Entropy at 298 K screening of crystals of space group P6_3mc

We calculate the entropy at 298 K of 9 crystals of space group P6_3mc one by one with PET-OMAD-S in UPET 0.3.1 until one lands within 1 J/(K·mol of atoms) of 39 J/(K·mol of atoms).

We already know the mean nearest-neighbour distance of each candidate from earlier calculations, listed here.

| candidate | mean nearest-neighbour distance (Å) |
|---|---|
| KSnSb | 3.097 |
| CdS | 2.523 |
| KSnAs | 2.900 |
| NaSnN | 2.296 |
| SiC | 1.886 |
| ZnS | 2.319 |
| NaSnP | 2.713 |
| KSnBi | 3.180 |
| MgS | 2.445 |

Earlier results for crystals of space group P6_3mc show that a larger mean nearest-neighbour distance mostly goes with a higher entropy at 298 K. This guides the choice of the next candidate.

The first calculation, for MgS, returns an entropy at 298 K of 27 J/(K·mol of atoms).

The result falls short of the target. We move to a larger mean nearest-neighbour distance and take KSnAs (2.900 Å), which yields 43 J/(K·mol of atoms).

A straight line through the last two results puts the target at a mean nearest-neighbour distance of about 2.786 Å. The closest remaining candidate is NaSnP, at 2.713 Å, and it gives 37 J/(K·mol of atoms).

After three runs, the search stops with no hit. The rule that guides it points to a mean nearest-neighbour distance from 2.713 Å to 2.900 Å, and the remaining candidates all lie outside that window. NaSnP comes closest, with 37 J/(K·mol of atoms).